# Setting the minimum direct gap of Se (P3_121) through the strain along [0001] under uniaxial stress

Take Se (P3_121). We change its strain along [0001] under uniaxial stress until the minimum direct gap is 0.197 eV, within 0.020 eV. The calculations are WC, done in FLEUR MaX-R8.1. The atoms were not relaxed in these runs. That step had been done before, with PBE+D3(BJ). The catch is that runs exist for -1, 0, +1 and +2 % and for nothing in between.

At 0 %, the first run gives 0.426 eV. That is too high. One run does not tell us which way to go, so we try +2 %. It gives 0.194 eV. This is close enough to 0.197 eV. We are done, after two runs. If we interpolate between the runs, we get about +1.97 % for exactly 0.197 eV.